# The maximum zone-centre phonon frequency without LO shift of SiC (zinc blende) as a function of biaxial strain in the (001) plane: locating the target

The question for SiC (zinc blende) is at which biaxial strain in the (001) plane its maximum zone-centre phonon frequency without LO shift reaches 769 cm⁻¹, within 1 cm⁻¹. We are answering it with PBE calculations in VASP 6.6.1. Runs are only possible at -1, -0.5, 0, +0.5 and +1 %.

We started at 0 % and got 775 cm⁻¹.
Too high so far. To see which way the value moves, we ran a second point at +0.5 % and got 770 cm⁻¹.
With that inside the tolerance, we can stop. The search used two runs altogether.